The target is a density of states near the Fermi level of 0.11 states/eV per atom, with a tolerance of 0.02 states/eV per atom, and the candidates are 11 films that contain boron. Their density of states near the Fermi level is calculated individually with PBE in VASP 6.6.1. Values of the mean nearest-neighbour distance are available for every candidate from prior calculations. They are given in the table.

| candidate | crystal structure | film | mean nearest-neighbour distance (Å) |
|---|---|---|---|
| FeB(001) | Pnma | 8.0 Å | 1.91 |
| TiB(001) | Pnma | 9.1 Å | 2.02 |
| FeCoB(110) | Fmmm | 7.2 Å | 2.03 |
| B3SbP2(110) | – | 10 Å, Sb at the surface | 1.96 |
| CoNiB2(010) | Amm2 | 7.3 Å | 1.92 |
| ZrTaB2(10-10) | R-3m | 5.8 Å | 2.12 |
| Fe5B3P2(001) | – | 7 Å, P at the surface | 2.03 |
| B4AsPN2(11-20) | P3m1 | 4.4 Å | 1.61 |
| VB2(11-20) | P6/mmm | 4.5 Å | 1.90 |
| FeNiB2(010) | Amm2 | 4.4 Å | 1.93 |
| FeCoB2(010) | Amm2 | 7.2 Å | 1.94 |

Within films that contain boron, those with a larger mean nearest-neighbour distance have in earlier results mostly shown a higher density of states near the Fermi level. The next candidate is chosen with this in mind.

1. For FeCoB(110), the first candidate, the calculation gives 0.76 states/eV per atom.
2. Since the value is too high, the search moves to a smaller mean nearest-neighbour distance and takes B4AsPN2(11-20) (1.61 Å), which yields 0.11 states/eV per atom.

The crystal sought has thereby been found, after two runs in total.